LaFeSi (P4/nmm): determination of the pressure that yields a specified volume per atom

This section determines the pressure required for LaFeSi (P4/nmm) to reach a volume per atom of 18.60 Å³ within 0.20 Å³. All runs were performed in the unnamed plane-wave code at the r2SCAN level. The runs are restricted to the settings 0, 5, 10 and 15 GPa.

Starting at 15 GPa gave 16.96 Å³. It is known that pressure lowers the volume per atom. Because the current value is too low, 5 GPa was chosen next, and it yielded 18.56 Å³. The target of 18.60 Å³ is thereby met within the tolerance, and the search was stopped.